We looked for the pressure at which CsInSO (Pmm2) has a minimum direct gap of 0.56 eV, to within 0.01 eV, using PBE+D3 in CP2K. The structures used here had been relaxed beforehand with PBE. Only the settings 0, 1.5, 3 and 4.5 GPa were available for the runs.

We started at 0 GPa, which gave 0.39 eV.

After the first run at the end of the range gave too low a value, the only settings left were on one side of it. We ran 3 GPa next. The result was 0.56 eV. With that, the target was met and the search was closed.